Goal: find among 10 crystals that contain copper one with a volume per atom of 10.71 Å³ within 0.50 Å³. Candidates are calculated one after another using SevenNet-0 in SevenNet.

Each candidate's mean atomic mass is known in advance:

\begin{tabular}{lr}
\hline
candidate & mean atomic mass (u) \\
\hline
Co2Cu4PtRu (P4mm) & 84 \\
CeZnCuO4 (I4mm) & 48 \\
SrCu2O3 (Cmmm) & 44 \\
Co2Ni3Cu3 (P4mm) & 61 \\
TlCuSe2 (I-42d) & 106 \\
Al8NiCu3 (C2) & 39 \\
Al2CuIrRu2 (P4/mmm) & 85 \\
YVCoCu (Amm2) & 66 \\
Ga2CuO4 (spinel) & 38 \\
CuBiSe2 (R-3m) & 108 \\
\hline
\end{tabular}

The search relies on earlier results for crystals that contain copper. In these, the volume per atom is mostly larger where the mean atomic mass is higher.

Candidate 1 is Co2Cu4PtRu. The calculated volume per atom is 12.39 Å³.

Too high. So the next pick has a lower mean atomic mass. YVCoCu, with 66 u, gives 17.16 Å³.

Unexpected: YVCoCu ends up further from the target. The mean atomic mass is not the whole story. The search continues. Since the value is above the target, a crystal with a lower mean atomic mass comes next. Ga2CuO4, whose mean atomic mass is 38 u, yields 10.75 Å³.

The target was 10.71 Å³. This crystal meets it. No further candidates are needed.